At which share of Zn replaced by Mg does the lattice parameter a of ZnAlSbTe (R3m) come to 7.57 Å, within 0.01 Å? Runs with PBEsol in VASP were made to find out. No runs were possible between or beyond the listed settings, which were 0, 33.3, 66.7 and 100 %.

A first run at 0 % gave 7.50 Å. After the first run at an extreme setting gave a value that was too low, the search was limited to settings on one side. The result for 66.7 % was 7.61 Å. A straight line through the last two runs reached the target at about 42 %. The nearest setting available, 33.3 %, gave 7.56 Å. The value lay within the tolerance, which ended the search.

The table below records every run in the order in which it was carried out.

```
share replaced (%)  a (Å)
0                    7.50
66.7                 7.61
33.3                 7.56
```